Exercise: at which pressure does the volume per atom of Na2ScBiSb (P4/nmm) reach 29.5 Å³, within 0.1 Å³? Calculations with PBEsol in SIESTA 5.4.2 answer this. Only the settings 0, 0.5, 1, 1.5 and 2 GPa can be used for runs.

Run 1, at 0 GPa, gives 30.5 Å³. So far the result is too high, and pressure lowers the volume per atom. This points to 1 GPa, which gives 29.3 Å³. Between 0 GPa and 1 GPa the result crosses the target, so the next setting is 0.5 GPa. It gives 29.9 Å³. Neither 0.5 GPa nor 1 GPa is within the tolerance, although 29.5 Å³ lies between their results. Of the two, 1 GPa is closer, with 29.3 Å³. Straight-line interpolation puts the target at about 0.83 GPa.